# Search over biaxial strain in the (10-10) plane for a chosen in-plane stress of AlGa3SbAs3 (P3m1)

Using PET-OMat-S in UPET 0.3.1, I searched for the biaxial strain in the (10-10) plane at which AlGa3SbAs3 (P3m1) has an in-plane stress of 1.344 GPa, to within 0.300 GPa. The available runs cover -2.4, -1.2, +1.2 and +2.4 % and nothing in between.

The first run, at -2.4 %, gives -2.947 GPa.

With the value too low, I used what is known from physics: more stretching needs more tensile stress. That pointed me to +1.2 %, and the run gave 1.357 GPa. That is close enough, so no further runs were needed.